## The biaxial strain in the (0001) plane at which Al2InN3 (P3m1) attains a prescribed strain normal to the plane

At which biaxial strain in the (0001) plane does Al2InN3 (P3m1) reach a strain normal to the plane of 0.7 %, within 0.1 %? This is answered with PBEsol calculations in ABINIT. Only the settings -3, -1.5, +1.5 and +3 % are available for calculation.

Starting at +3 %, the result is −1.4 %. The search has so far given a value that is too low. We used the fact that a crystal that is stretched in a plane usually gets thinner across it to choose the next setting. That setting is −1.5 %. The result is 0.7 %. This is within the tolerance. The search is complete.